At which biaxial strain in the (010) plane does ZrSnO4 (Cmmm) have a minimum optical phonon frequency of 83.71 cm⁻¹? A deviation of up to 4.00 cm⁻¹ is accepted. The search uses PBEsol calculations run in VASP. Runs are possible only at the following settings: -3, -2, -1 and 0 %.

The first setting is 0 %. It yields 118.21 cm⁻¹. Step one took the extreme setting. The value came out too high. This leaves settings on a single side. −2 % is chosen next. The result is 81.53 cm⁻¹. This value is within the tolerance around the target of 83.71 cm⁻¹. The search is complete after two runs.